Mean nearest-neighbour distance of Si3GeC4 (Cm) as a function of biaxial strain in the (001) plane

At which biaxial strain in the (001) plane does the mean nearest-neighbour distance of Si3GeC4 (Cm) reach 1.796 Å, within 0.002 Å? Calculations with PBE in VASP answer this. Runs are possible only at -2, -1, 0, +1 and +2 %.

The search begins with a run at 0 %, which gives 1.804 Å. So far the result is too high. Since stretching a crystal usually moves its atoms apart, the next run uses −2 %. The result is 1.789 Å. By a linear estimate, the target lies at about −1.1 %. The next run is at −1 %, the nearest available setting. It yields 1.796 Å. The result lies within the tolerance. No further runs are needed.